Among 11 crystals that contain carbon, which one has a density of 6.663 g/cm³ (within 0.400 g/cm³)? We compute candidates singly with WC in SIESTA.

The mean atomic mass is known beforehand for every candidate, as the table shows.

| candidate | structure | mean atomic mass (u) |
|---|---|---|
| Hf2TaC3 | I4/mmm | 96 |
| GeSnC2 | P-4m2 | 54 |
| GeC | zinc blende | 42 |
| Si2Ge2SnC | Imm2 | 55 |
| Na2PdC2 | P-3m1 | 35 |
| TaWCN | Cm | 98 |
| Hf4CN3 | Pm-3m | 96 |
| Ti4Sn2CN | P-3m1 | 57 |
| Si9C | R3m | 26 |
| ZrHfCN | C2/m | 74 |
| Cu4SiCO6 | C2 | 33 |

We let earlier results guide the choice: for crystals that contain carbon, the density is mostly higher where the mean atomic mass is higher.

The search begins with Si9C and obtains 2.397 g/cm³. The value lies below the target, so the next candidate has a higher mean atomic mass: GeSnC2 at 54 u, giving 6.315 g/cm³. With this the target 6.663 g/cm³ is reached, and this crystal is our answer. The search uses two runs.